Crystals that contain iron: looking for a suitable Fermi velocity

The question was which of 8 crystals that contain iron has a Fermi velocity of 2.267 ×10⁵ m/s, to within 0.050 ×10⁵ m/s. I calculated the Fermi velocity for one candidate at a time with vdW-DF-cx in SIESTA. The crystal structures themselves come from an earlier relaxation with PBEsol. The mean atomic mass of each candidate, which was already available, is shown in the table that follows.

| candidate | structure | mean atomic mass (u) |
|---|---|---|
| CrFeTeSe | P3m1 | 79 |
| Fe2CoNi | Heusler | 57 |
| Fe2NiRu | R-3m | 68 |
| FeNi | P4/nmm | 57 |
| CrFeCoNi | Pmm2 | 56 |
| MnAlFe2 | Heusler | 48 |
| Al2FeIr | Heusler | 76 |
| Fe3Pt | Cu3Au type | 91 |

I chose candidates with one trend in mind: in earlier results for crystals that contain iron, those with a higher mean atomic mass tend to have a higher Fermi velocity. The search began with MnAlFe2, giving 1.087 ×10⁵ m/s. With the result too low, I turned to Al2FeIr, which has a higher mean atomic mass (76 u), and obtained 3.967 ×10⁵ m/s. Being above the target, this pointed towards a lower mean atomic mass, so I took CrFeCoNi next, with a mean atomic mass of 56 u, and got 2.791 ×10⁵ m/s. I've come to the end of the search without finding a match. Going by the results so far and the rule we've been searching by, the crystal we want should have a mean atomic mass between 48 u and 56 u, but none of the candidates I haven't yet tried falls in that range. Over three runs in all, the nearest I got was CrFeCoNi, at 2.791 ×10⁵ m/s.